### A wanted density for WMo3Se8 (Pmm2), reached by changing the biaxial strain in the (010) plane

The density of WMo3Se8 (Pmm2) should reach 7.02 g/cm³ within 0.02 g/cm³. The biaxial strain in the (010) plane is varied to find the point. Method: optB88-vdW, program: CP2K. Calculations can be done for -1.5, -0.75, 0, +0.75 and +1.5 % and for no other settings.

Starting point: 0 %. Result: 7.13 g/cm³. The result is too high. From physics, stretching a crystal usually lowers its density. That points to +1.5 % as the next setting. +1.5 % gives 6.97 g/cm³.

The last two points on a straight line give about +1.03 % for the target. The run goes to +0.75 %, the nearest option, and gives 7.05 g/cm³. +0.75 % and +1.5 % are adjacent settings. Their results bracket the target of 7.02 g/cm³. Neither lies within the tolerance. The nearer one is +0.75 %, giving 7.05 g/cm³. The target would be reached at about +1.03 % on a straight line between them.